The question here is at which biaxial strain in the (0001) plane the mean nearest-neighbour distance of MoSeS (P-6m2) reaches 2.453 Å, within 0.001 Å. We answer it with PET-OMat-S+D3(BJ) calculations in UPET. Runs can be done at -2.25, -1.5, -0.75 and 0 %, but not at any setting in between or beyond.

A first calculation at 0 % yields 2.462 Å.

Physics helps here: stretching a crystal usually moves its atoms apart. As the current value is too high, we move to -1.5 %. The result is 2.453 Å.

This result is close enough, so no further runs are needed.